At which share of Te replaced by Se does Bi4AsTe4Br (C2/m) reach a lattice parameter a of 19.682 Å, within 0.030 Å? We settle this with PET-OMat-S+D3(BJ) calculations done in UPET. The setup allows runs at 0, 25, 50, 75 and 100 % only, and nothing in between.

A first run at 100 % yields 18.986 Å.

The first run already used the setting at the end of the range, and its value came out too low. Only settings on one side remain, so the next run used 75 %, which gave 19.278 Å.

The last two runs define a straight line that crosses the target at about 40 %. At 50 %, the closest setting we can use, the result is 19.496 Å.

From a linear estimate through the last two points, the target lies near 29 %. We ran the closest available setting, 25 %, and obtained 19.582 Å.

The change went the right way but fell short. Moving on to 0 % gives 19.682 Å.

This lies close enough to the target value of 19.682 Å, so no further runs are needed.

For reference, all of these runs are collected in the following table in the order they were carried out.

| share replaced (%) | a (Å) |
|---|---|
| 100 | 18.986 |
| 75 | 19.278 |
| 50 | 19.496 |
| 25 | 19.582 |
| 0 | 19.682 |